### Tuning the density of Ga3P2N (I-4m2) by biaxial strain in the (001) plane

The aim is to find the biaxial strain in the (001) plane at which the density of Ga3P2N (I-4m2) reaches 4.48 g/cm³, within 0.01 g/cm³. This is determined by calculations with PET-OMat-S in UPET. Calculations can be carried out only at the following settings: -0.75, 0, +0.75 and +1.5 %.

At 0 %, the first run yields 4.52 g/cm³. At this stage the result was too high. It is known that stretching a crystal usually lowers its density. Accordingly, the search moved to +1.5 %, where the calculated value was 4.44 g/cm³. A linear estimate from the last two runs places the target near +0.75 %. The closest available setting is +0.75 %, which gives 4.48 g/cm³. This meets the target: at +0.75 % the value is 4.48 g/cm³, after three runs.